The transverse speed of sound across crystals that contain indium: finding a match to a target

The task is to find, among 16 crystals that contain indium, a crystal whose transverse speed of sound is 2.60 km/s to within 0.10 km/s. Candidates are computed one by one with PET-MAD-S 1.6 in UPET. For reference, the table below lists the volume per atom of every candidate, taken from earlier calculations.

```
candidate,structure,volume per atom (Å³)
Ga3InCd2S8,C2,23.850
Ga2InAg3C3,P-62m,16.118
AlGaIn4Sb6,P3m1,33.026
Sc3InC,Pm-3m,18.713
In5As3P2,R3m,27.313
ZrIn2F6,C2/m,19.412
InCuO2,P6_3/mmc,13.646
Ga5InN6,P4/mmm,10.000
Sc3In2N5,Immm,11.797
YSc2InN4,Pmm2,12.510
YSc4InN6,P2/m,12.071
Al3GaIn2N6,Cm,12.139
In3SbP2,C222,28.523
In5Ag2,C2/m,22.549
Sc7InN8,Cmmm,11.437
MgIn2SnAs4,P1,28.132
```

The choice is guided by what earlier results show for crystals that contain indium, namely that a larger volume per atom mostly comes with a lower transverse speed of sound. Our first choice is Al3GaIn2N6. Its transverse speed of sound is 4.29 km/s. To bring the value down, we pick ZrIn2F6, whose volume per atom of 19.412 Å³ is larger. This yields 1.29 km/s. The linear estimate from the last two results places the target near a volume per atom of 16.236 Å³. The closest remaining candidate is Ga2InAg3C3, at 16.118 Å³, which yields 2.66 km/s. That matches 2.60 km/s within the tolerance, so this crystal is the one sought, found after three runs.